The question is which of 11 crystals of space group P3m1 has a minimum direct gap of 0.81 eV, within 0.10 eV. I calculated candidates one at a time using LDA in SIESTA. I used structures that had already been relaxed with PBE.

The table below lists the mean atomic mass of each candidate, which was already known.

| candidate | mean atomic mass (u) |
|---|---|
| ScAl3N4 | 23 |
| GaAl3N4 | 26 |
| Si4GeC5 | 25 |
| Al2Ga3In3P8 | 53 |
| CdHgS2 | 94 |
| AlGa2P3 | 43 |
| Zn2CdS3 | 57 |
| TiSi2C3 | 23 |
| Al2InSb3 | 89 |
| Zn5CdO6 | 45 |
| Mg2Zn2TeSe3 | 68 |

Earlier results for crystals of space group P3m1 show that those with a higher mean atomic mass mostly have a smaller minimum direct gap. I used this to guide the choice.

I began with Si4GeC5 and got 2.82 eV. Since the result is above the target, I picked Mg2Zn2TeSe3, with a higher mean atomic mass of 68 u. Its result is 0.60 eV. Drawing a straight line through the last two results points to a mean atomic mass near 64 u. I ran Zn2CdS3, with 57 u, and got 1.28 eV. After three runs, the search ends without a match. Going by the results so far and the rule I used to pick candidates, the crystal I am after should have a mean atomic mass between 57 u and 68 u, but none of the untried candidates falls in that range. The closest I got was Mg2Zn2TeSe3, at 0.60 eV.